Here the search runs over 9 point defects in crystals that contain boron: the aim is a change in volume per atom of 3.7 %, within 0.2 %, and each candidate is calculated on its own with r2SCAN+rVV10 in VASP. The table that follows sets out the distance to the site's neighbours for each candidate, taken from earlier calculations.

| candidate | crystal structure | defect | mean distance to neighbours (Å) |
|---|---|---|---|
| BAs | P6_3/mmc | Si-doped, cell of 48 atoms | 1.93 |
| LaRu3B2 | P6/mmm | Cl-doped, cell of 36 atoms | 2.33 |
| GaB3P2N2 | Cm | S-doped, cell of 32 atoms | 1.91 |
| BP | R3m | Si-doped, cell of 50 atoms | 1.92 |
| BN | P-6m2 | 4.17% C | 1.51 |
| BSbN2 | P3m1 | S-doped, cell of 32 atoms | 1.98 |
| GaBSb2 | R3m | 25% Sn | 2.74 |
| MoB2 | P6_3/mmc | 12.5% C | 1.70 |
| WB2 | P6_3/mmc | 12.5% O | 1.95 |

The choice is guided by what earlier results show for point defects in crystals that contain boron: those with a larger distance to the site's neighbours mostly also have a larger change in volume per atom.

The search opens with S-doped GaB3P2N2, and the result is 0.1 %. Too low, so we turn to a larger distance to the site's neighbours, choosing Cl-doped LaRu3B2 (2.33 Å), which gives 1.9 %. That is too low, so the next candidate should have a larger distance to the site's neighbours: GaBSb2 with 25% Sn, with 2.74 Å. It gives 3.6 %. This is the crystal being sought, so the search ends here.